This section searches 9 crystals of two elements for a band gap of 2.0 eV within 0.2 eV, calculating one candidate at a time with M06-SX in VASP. The crystal structures had previously been relaxed with PBEsol. The table below gives the known mean atomic mass of every candidate.

| candidate | mean atomic mass (u) |
|---|---|
| Al2Te3 (I4_1md) | 87.35 |
| In2Te3 (I4_1md) | 122.49 |
| Ga2O3 (R-3c) | 37.49 |
| HgTe (zinc blende) | 164.09 |
| HgS (zinc blende) | 116.33 |
| FeNi (P4/mmm) | 57.27 |
| In2O3 (R-3c) | 55.53 |
| ZnO (rock salt) | 40.69 |
| Lu2O3 (R-3c) | 79.59 |

Within crystals of two elements, those with a higher mean atomic mass have in earlier results mostly shown a smaller band gap. The next candidate is chosen with this in mind.

1. Starting with In2O3, one obtains 3.1 eV.
2. Too high a result calls for a higher mean atomic mass. The candidate Lu2O3, at 79.59 u, gives 5.9 eV.
3. Contrary to expectation, the calculation for Lu2O3 moves the result away from the target. The mean atomic mass is therefore not decisive by itself. The search is continued. Since the value is too high, the search moves to a higher mean atomic mass and takes HgTe (164.09 u), which yields 0.2 eV.
4. A linear estimate from the last two results puts the target near a mean atomic mass of 137.41 u. The closest remaining candidate is In2Te3, with 122.49 u, which yields 2.0 eV.

This crystal is therefore the one sought, and the search ends.